## Selecting among crystals of space group P3m1 that contain sulfur by their band gaps

The aim is to find, among 12 crystals of space group P3m1 that contain sulfur, one with a band gap of 2.1 eV to within 0.1 eV. I compute the band gap for one candidate at a time using HSE06@PBE in GPAW. The geometries come from an earlier relaxation with PBEsol, not from the method used for the properties.

For guidance, the table below gives the known mean atomic mass of each candidate.

| candidate | mean atomic mass (u) |
|---|---|
| Zn2Cd2Te2SeS | 90.23 |
| MgCd5SeS5 | 68.80 |
| CaBeSeS | 40.03 |
| MgHg2PbS4 | 95.12 |
| Mg3Cd5SeS7 | 58.65 |
| ZnS | 48.72 |
| MgZn3S4 | 43.59 |
| Zn5HgS6 | 59.99 |
| MgZn5Te3S3 | 69.18 |
| Mg2Cd4SeS5 | 61.46 |
| Mg3Cd3SeS5 | 54.12 |
| Zn3CdTeS3 | 66.54 |

Among crystals of space group P3m1 that contain sulfur, a higher mean atomic mass has mostly gone with a smaller band gap in earlier results, and I rely on this to choose among the candidates.

1. A first calculation for MgZn5Te3S3 yields 1.3 eV.
2. The result falls short of the target. I therefore choose Mg3Cd3SeS5, whose mean atomic mass is lower at 54.12 u, and obtain 2.6 eV.
3. From a linear estimate based on the last two results, I expect the target near a mean atomic mass of 59.91 u. The nearest remaining candidate is Zn5HgS6, at 59.99 u, which yields 2.0 eV.

The value agrees with 2.1 eV within the tolerance, so this crystal is the answer to the search.